### Finding the biaxial strain in the (0001) plane that gives TiMoTe4 (P-6m2) a set density

The task: find the biaxial strain in the (0001) plane that gives TiMoTe4 (P-6m2) a density of 6.458 g/cm³, within 0.020 g/cm³. We calculate with rVV10 in VASP. The runs exist for -1.2, 0, +1.2 and +2.4 %, and for no other settings.

We begin with 0 %. This gives 6.567 g/cm³. Here stretching a crystal usually lowers its density. Our result is too high, so +2.4 % is the sensible next step. It yields 6.361 g/cm³.

We draw a straight line through the last two results. It hits the target near +1.3 %. We run at +1.2 %, the closest setting, and get 6.465 g/cm³. This lies within the tolerance of the target, so the search ends.